**Pressure needed for a given density in S (P3_221)**

Target for S (P3_221): density of 2.69 g/cm³, tolerance 0.02 g/cm³. The setting varied is pressure. Calculations use PET-OMat-S+D3(BJ) in UPET 0.3.1. Only 0, 1.5, 3 and 4.5 GPa are open for calculation.

The starting run, at 1.5 GPa, yields 2.55 g/cm³. Current result: too low. Because pressure raises the density, 4.5 GPa is the setting to try next. The run gives 2.81 g/cm³.

Straight-line estimate: 3.1 GPa. Next run at 3 GPa, the nearest available, returns 2.70 g/cm³. That meets the target of 2.69 g/cm³ within tolerance. Search closed after three runs.